# Selecting crystals of two elements by density

This entry seeks, among 14 crystals of two elements, one with a density of 7.5 g/cm³, within 0.2 g/cm³. The density is calculated for one candidate at a time with PBEsol+D3 in GPAW. Known values of mean atomic mass for all candidates are listed below.

| candidate | mean atomic mass (u) |
|---|---|
| NiSi2 (fluorite) | 38.29 |
| MgS (zinc blende) | 28.18 |
| TaS2 (CdI2 type) | 81.69 |
| PdTe (NiAs type) | 117.01 |
| ZrC (rock salt) | 51.62 |
| TlI (CsCl type) | 165.64 |
| Ti2Co (cubic Laves) | 51.56 |
| TiC (rock salt) | 29.94 |
| CoPd3 (Cu3Au type) | 94.55 |
| TiRh (CsCl type) | 75.39 |
| Al3Cu2 (P-3m1) | 41.61 |
| Al2Cu (I4/mmm) | 39.17 |
| SiTe2 (CdI2 type) | 94.43 |
| TiTe2 (CdI2 type) | 101.02 |

Earlier results for crystals of two elements show that those with a higher mean atomic mass mostly have a higher density. This guides the choice among the candidates. Starting with TlI gives 7.8 g/cm³. Since the result exceeds the target, PdTe follows, its mean atomic mass being lower at 117.01 u. The result is 9.5 g/cm³. The result for PdTe moved away from the target, against the rule of thumb, so the mean atomic mass is not all that counts. With the result too high, TaS2 is chosen for its lower mean atomic mass of 81.69 u. It returns 7.6 g/cm³. This crystal matches the target of 7.5 g/cm³ and is the one that was looked for. The search ends after three runs.